In this exercise we look among 9 films that contain tungsten for one with a surface energy of 2.671 J/m², within 0.070 J/m². The surface energy is calculated for one candidate at a time with PBE in GPAW.

Earlier calculations already give the mean nearest-neighbour distance for each candidate, as listed in the following table.

```
candidate        crystal structure    film  mean nearest-neighbour distance (Å)
WO2(100)                    rutile  10.0 Å                                1.941
WMoSi2Ge2(010)                Amm2   7.0 Å                                2.558
Ta5WC6(010)                   Cmmm   6.7 Å                                2.160
Nb2W2Mo(100)                  C2/m  19.7 Å                                2.696
HfWO4(100)                   I-4m2   4.0 Å                                1.930
W2MoSi3Ge3(010)                 Cm   4.6 Å                                2.545
VWSi4(100)                    C2/m   3.9 Å                                2.490
CoNiW2(110)                   Pmmm   6.5 Å                                2.577
WMo3(0001)                    R-3m   5.5 Å                                2.535
```

For films that contain tungsten, earlier results suggest that a larger mean nearest-neighbour distance mostly goes with a higher surface energy. This trend helps us decide which candidate to try next.

The first candidate is HfWO4(100), and the calculation gives 0.792 J/m². The result lies below the target. Following the rule of thumb, we pick a crystal whose mean nearest-neighbour distance is larger, namely CoNiW2(110) (2.577 Å), and obtain 2.638 J/m². This is the crystal we wanted, found after two runs.